## Finding a target formation energy among crystals of four elements

We look for a formation energy of −2.51 eV/atom, within 0.09 eV/atom, among 13 crystals of four elements. Each candidate is calculated in turn with r2SCAN in GPAW. From previous calculations, the volumes per atom of the candidates are:

<table>
<tr><th>candidate</th><th>volume per atom (Å³)</th></tr>
<tr><td>Sn4Te2SeS (C2/m)</td><td>28.8</td></tr>
<tr><td>Ti4AlGeC2 (P-6m2)</td><td>13.6</td></tr>
<tr><td>CuGeSN (P6_3mc)</td><td>20.4</td></tr>
<tr><td>Na6ZnSe3S (P6_3mc)</td><td>23.6</td></tr>
<tr><td>Zn2Al3InO8 (R-3m)</td><td>10.3</td></tr>
<tr><td>NbCoIrRu (Pmmm)</td><td>13.8</td></tr>
<tr><td>GaInAg2S4 (I-42m)</td><td>23.1</td></tr>
<tr><td>Al2CuAgO4 (P-6m2)</td><td>10.5</td></tr>
<tr><td>MgAg2GeSe4 (I-42m)</td><td>25.9</td></tr>
<tr><td>Zr2HfSiC4 (P3m1)</td><td>14.8</td></tr>
<tr><td>TaAlRhRu (P4mm)</td><td>14.6</td></tr>
<tr><td>ScTi2AgO6 (I-42m)</td><td>10.8</td></tr>
<tr><td>TaMo2Si5Ge (Cm)</td><td>14.1</td></tr>
</table>

To choose among the candidates, we use what earlier results show for crystals of four elements: a larger volume per atom mostly comes with a higher formation energy.

First calculated: NbCoIrRu, giving −0.30 eV/atom.

The result is too high. We move to a crystal with a smaller volume per atom, Zn2Al3InO8 (10.3 Å³), which gives −2.54 eV/atom.

This crystal is the one that was looked for, so the search stops here.